Setting the lattice parameter c of Ga2In2Sb3As (Cm) by share of As replaced by P

Calculations with r2SCAN in the unnamed plane-wave code are used to locate the share of As replaced by P at which the lattice parameter c of Ga2In2Sb3As (Cm) equals 7.5629 Å to within 0.0050 Å. Runs are available only at 0, 33.3, 66.7 and 100 %.

The first run, at 66.7 %, gives 7.5919 Å.

Too high, but one run gives no direction. A second run at 0 % yields 7.6590 Å.

A linear estimate from the last two runs puts the target near 96 %. The closest setting available is 100 %, and it yields 7.5638 Å.

This meets the target of 7.5629 Å within the allowed deviation. No further runs are needed.